Calculations in UPET with PET-MAD-S 1.6 give the longitudinal speed of sound of one candidate at a time. The search covers 11 crystals that contain carbon. The target is 8.49 km/s, within 0.10 km/s. The volume per atom of every candidate is known from earlier calculations. Here they are.

| candidate | structure | volume per atom (Å³) |
|---|---|---|
| V6CN5 | P2/m | 8.68 |
| TiTa5C6 | C2/m | 10.95 |
| SrHfB2C2 | P-3m1 | 10.40 |
| HfTi2CN2 | I4/mmm | 10.62 |
| TaMo2CN2 | P3m1 | 10.49 |
| NbV2C3 | Immm | 9.84 |
| Ta4MoC5 | R-3m | 10.95 |
| TiTa3C2 | C2/m | 13.64 |
| HfTaC2 | P4/mmm | 11.70 |
| TiRuWC | P-6m2 | 12.64 |
| Hf2TaNbC4 | Imma | 11.71 |

The choice is guided by earlier results. In crystals that contain carbon, a larger volume per atom mostly comes with a lower longitudinal speed of sound. The first candidate is TiRuWC. Its longitudinal speed of sound comes out at 5.88 km/s. That is too low. So a crystal with a smaller volume per atom comes next: NbV2C3, whose volume per atom is 9.84 Å³. It gives 8.24 km/s. This falls short. A smaller volume per atom should help, so V6CN5 is tried. Its volume per atom is 8.68 Å³, its result 8.45 km/s. The result matches 8.49 km/s within the tolerance. The search among the crystals stops here.